# Locating a prescribed band gap among crystals of space group P3m1

We seek, among 16 crystals of space group P3m1, one whose band gap is 2.72 eV within 0.10 eV, calculating the band gap of one candidate at a time with PBE0 in PySCF. The geometries used here come from a relaxation with PBEsol.

Each candidate, with its mean atomic mass, which is already known:

| candidate | mean atomic mass (u) |
|---|---|
| In4AsP3 | 78.4 |
| ScIn3N4 | 55.7 |
| Cd3SeS2 | 80.1 |
| LiInS2 | 46.5 |
| Cd3TeS2 | 88.2 |
| AlCuTe2 | 86.4 |
| ZnCdTeSe | 96.1 |
| GaIn2AsP2 | 72.7 |
| InBPN | 42.7 |
| AlIn2Sb3 | 103.7 |
| InAlN2 | 42.5 |
| Si3SnC4 | 31.4 |
| Ge7Sn | 78.4 |
| In4AsN3 | 72.0 |
| ScB3N4 | 16.7 |
| ScAl3N4 | 22.7 |

Among crystals of space group P3m1, a higher mean atomic mass has mostly gone with a smaller band gap in earlier results. The choice of candidate follows this trend. First candidate: ScAl3N4, with a band gap of 5.09 eV. Above the target, so the choice moves to a higher mean atomic mass. In4AsN3 (72.0 u) gives 0.00 eV. Estimate (straight line, last two results): mean atomic mass of 45.7 u. Remaining candidate closest to it: LiInS2, 46.5 u. Result: 2.30 eV. Linear estimate from the last two results: mean atomic mass about 41.8 u. Closest remaining candidate: InAlN2, at 42.5 u. Result: 2.77 eV. This crystal is the one sought, and the search ends.